Among 8 crystals of space group Pnma, I looked for one with a net spin moment per atom outside the frozen 4f shells of 0.969 μB to within 0.050 μB. The calculations were done with PBE+U in VASP, one candidate at a time.

Here is the volume per atom of each candidate, as known from earlier calculations:

```
candidate  volume per atom (Å³)
ErVO3                      11.5
NdMnO3                     12.4
EuDyCuS3                   21.9
EuEr2S4                    24.1
EuDy2O4                    14.9
TmVO3                      11.4
Eu2TbOs                    30.9
EuHoReB2                   19.5
```

In earlier results for crystals of space group Pnma, the ones with a larger volume per atom were mostly also the ones with a larger net spin moment per atom outside the frozen 4f shells, and that guided the order of the search.

The first candidate was Eu2TbOs, with a net spin moment per atom outside the frozen 4f shells of 3.612 μB. The result lies above the target. The next candidate was EuDy2O4, with a smaller volume per atom of 14.9 Å³, and it gave 1.000 μB. Since that is close enough to 0.969 μB, this crystal is the one the search was meant to find, and the search ends after two runs.